The question is at which biaxial strain in the (111) plane the Fermi velocity of AlRu (CsCl type) reaches 5.47 ×10⁵ m/s, within 0.01 ×10⁵ m/s. This is answered by calculations with PBE in Elk. The structures used were not relaxed with the present method but had been relaxed earlier with PBEsol. Calculations can be carried out at -0.5, 0, +0.5 and +1 % only.

Starting at 0 %, the result is 5.57 ×10⁵ m/s. This is too high, and from one run the direction to go is not known, so a second run is made at −0.5 %. It gives 5.61 ×10⁵ m/s. A linear estimate from the last two runs puts the target at about +1.25 %. The closest setting available, +1 %, was used and gives 5.47 ×10⁵ m/s. That lies within the tolerance, and no further runs were needed.